**Finding the pressure that gives HfTi3O8 (C222) a chosen lattice parameter b**

In this search, the setting that changes is the pressure, and the goal is a lattice parameter b of 9.2892 Å for HfTi3O8 (C222), within 0.0300 Å. All runs use PBEsol in Quantum ESPRESSO 7.5. Only the following settings can be computed: 0, 4, 8, 12 and 16 GPa.

Starting at 4 GPa, the calculation returns 9.7055 Å. With the current result too high, physics offers a clear hint: pressure usually shortens the lattice parameters. Following that hint, the search moves to 12 GPa, which gives 9.4223 Å.

If the result changed in a straight line, the target would lie at about 15.8 GPa. The run at 16 GPa, the nearest available setting, gives 9.2768 Å. This is close enough to the target of 9.2892 Å, so the search stops after three runs.